Among 12 crystals that contain tantalum, a crystal with a Debye temperature of 287 K, within 10 K, is sought. Each Debye temperature comes from a SevenNet-l3i5 calculation in SevenNet, done one candidate after another. For every candidate, the mean atomic mass is known in advance:

| candidate | structure | mean atomic mass (u) |
|---|---|---|
| TaW | Cmmm | 182 |
| TiTa2Co9 | P-3m1 | 78 |
| ZrTaNb2N4 | P3m1 | 64 |
| Ta2Al3Ir | P6_3/mmc | 106 |
| ZrTa2Si9C12 | P31m | 35 |
| Sr2TaRuO6 | C2/m | 55 |
| TaNbP2 | Cm | 84 |
| TaMoC2 | P-6m2 | 75 |
| LuYTa2O8 | P2 | 63 |
| Cs2TaNbO6 | Pmm2 | 64 |
| LaTaGe2O8 | I-4m2 | 49 |
| TaFeSb | half-Heusler | 120 |

For crystals that contain tantalum, earlier results indicate that the Debye temperature is mostly lower where the mean atomic mass is higher, which informs the choice of candidate.

First, Ta2Al3Ir is calculated, giving 304 K. Since the result is too high, TaFeSb is chosen for its higher mean atomic mass (120 u). It gives 294 K. That value lies within the tolerance, and the search among crystals ends here after two runs.